Search over strain along [001] under uniaxial stress for the band gap of WMo3Se4S4 (Cm)

The question is which strain along [001] under uniaxial stress brings the band gap of WMo3Se4S4 (Cm) to 1.29 eV, within 0.02 eV. It is answered with GFN1-xTB in tblite. Structure relaxation was done with PBE+D3(BJ) prior to the calculations listed here. Values are available at 0, +1.5, +3 and +4.5 %. Other settings have no entries.

We start at 0 %. This gives 1.39 eV.

At the end setting of the first run, the value was too high. So the search can only move one way. +1.5 % comes next, with a result of 1.28 eV.

The result is within the tolerance, so no further run is needed.

Interpolating between the runs gives about +1.36 % for exactly 1.29 eV.